We wish to know the biaxial strain in the (10-10) plane at which the in-plane stress of MgCdSe2 (R3m) comes to −0.633 GPa, give or take 0.070 GPa. Calculations with PET-MAD-S 1.6, carried out in UPET 0.3.1, will settle the question. Only the settings -1, -0.5, +0.5 and +1 % can be computed. Intermediate values are not available.

Starting at +0.5 %, the result is 0.393 GPa. As the current value is too high and more stretching needs more tensile stress, the search moves to −1 %. This gives −0.681 GPa. The value is now close enough to −0.633 GPa, and no further runs are needed.